To find the biaxial strain in the (110) plane at which NbCrO4 (I-4m2) has a volume per atom of 11.878 Å³ (within 0.008 Å³), I ran PBEsol calculations in Quantum ESPRESSO. Runs are restricted to the following settings: -0.5, 0, +0.5 and +1 %.

The first run is at 0 % and gives 11.829 Å³. So far the value is too low. The next setting follows from the fact that stretching a crystal usually gives it more volume, which points to +1 %. Its result is 11.936 Å³. The straight line through the two most recent points crosses the target at about +0.46 %. Running at +0.5 %, the nearest option, gives 11.883 Å³. The value is acceptably close to 11.878 Å³, so no further runs are needed.